### Selecting among crystals that contain selenium by maximum zone-centre phonon frequency without LO shift

The question to be answered is which of 12 crystals that contain selenium has a maximum zone-centre phonon frequency without LO shift of 166.34 cm⁻¹, within 4.00 cm⁻¹. The maximum zone-centre phonon frequency without LO shift is calculated for one candidate at a time with PET-OMat-S+D3(BJ) in UPET 0.3.1. Earlier calculations provide the bulk modulus for every candidate, as given in the following table.

| candidate | bulk modulus (GPa) |
|---|---|
| BiSb3Te4Se2 (Pm) | 24.54 |
| In8Te4Se3S (P3m1) | 26.58 |
| Hf2Se3S (Cm) | 37.92 |
| Hf2Se3S (P3m1) | 39.88 |
| ZrSnSe2S2 (P-3m1) | 36.72 |
| In4SeC2S (I-4) | 76.51 |
| Ga4TeSe2S (P2/m) | 30.17 |
| Hf2SnSe3S3 (Cm) | 38.88 |
| Bi2Sb2Se3S3 (R3m) | 33.62 |
| ZrTiSe2S2 (P3m1) | 40.27 |
| Ga2TeSe (P-3m1) | 27.98 |
| GeSnSe3S (P3m1) | 42.27 |

Earlier results for crystals that contain selenium show a tendency for a higher bulk modulus to go with a higher maximum zone-centre phonon frequency without LO shift, and this tendency guides the search.

1. For Ga2TeSe, taken first, the maximum zone-centre phonon frequency without LO shift comes out as 286.05 cm⁻¹.
2. Since the result exceeds the target, the next candidate should have a lower bulk modulus. BiSb3Te4Se2 is chosen (24.54 GPa), and 166.96 cm⁻¹ is obtained.

The search is concluded here, as this crystal gives the required value.